Calculations with SevenNet-l3i5, performed in SevenNet, are used to find the biaxial strain in the (001) plane that brings the mean nearest-neighbour distance of Ba2SrTi3O9 (Cmmm) to 2.170 Å within 0.001 Å. The settings accessible to the calculations are restricted to -2, -1, 0, +1 and +2 %.

The initial run is performed at 0 % and gives 2.160 Å.

The last value was found to be too low. This points to the side of +1 %, because stretching a crystal usually moves its atoms apart, and a value of 2.167 Å was obtained with that setting.

The previous step went in the right direction but not far enough. The next calculation is therefore performed further on, at +2 %, and gives 2.170 Å.

The result therefore agrees with the target of 2.170 Å within the tolerance, so no further runs were made. In total, three runs were required.